The problem is to find the shear strain between [1-100] and [11-20] at which the mean nearest-neighbour distance of Zr2HfS6 (P-3m1) reaches 2.5518 Å, within 0.0005 Å. Calculations with rev-vdW-DF2 in VASP are used to answer it. Runs may be carried out at 0, +0.75, +1.5 and +2.25 %, and at no other settings.

At 0 %, the initial run gives 2.5581 Å. The first run was made at the extreme setting, and the value obtained is too high. Only settings on one side remain, so +0.75 % is taken next. It gives 2.5547 Å. Drawing a straight line through the two most recent points, we expect the target at roughly +1.39 %. The closest setting we can use is +1.5 %. It gives 2.5517 Å. The value 2.5517 Å, found at +1.5 %, satisfies the condition, and the search is complete after three runs.